The mean nearest-neighbour distance of CaMg2CdSe4 (Cm) as a function of biaxial strain in the (001) plane

At which biaxial strain in the (001) plane does the mean nearest-neighbour distance of CaMg2CdSe4 (Cm) reach 2.651 Å, within 0.001 Å? This is answered by calculations with SevenNet-l3i5 in SevenNet. Runs can be carried out at 0, +1, +2 and +3 %, and at no other setting.

The search starts at 0 %. The result there is 2.639 Å. The value so far is too low. Since stretching a crystal usually moves its atoms apart, the next setting is +1 %, which gives 2.646 Å. A straight line through the last two runs reaches the target at about +1.7 %. The nearest available setting is +2 %, which gives 2.651 Å. This agrees with the target of 2.651 Å to within the tolerance, which ends the search after three runs.